**Pressure required for a target minimum direct gap in BN (wurtzite)**

We want to find the pressure that brings the minimum direct gap of BN (wurtzite) to 10.311 eV, within 0.010 eV. The minimum direct gap is calculated with G0W0@PBE, using VASP. All calculations used structures that had been relaxed beforehand with PBEsol. Runs are possible at 0, 4, 8 and 16 GPa and at no other setting.

The search begins at 0 GPa. The result is 10.244 eV.

The starting setting sat at the edge of what is available, and the value it produced is too low. That leaves only settings on one side. Running 4 GPa next gives 10.305 eV.

This meets the tolerance, and no further runs are needed.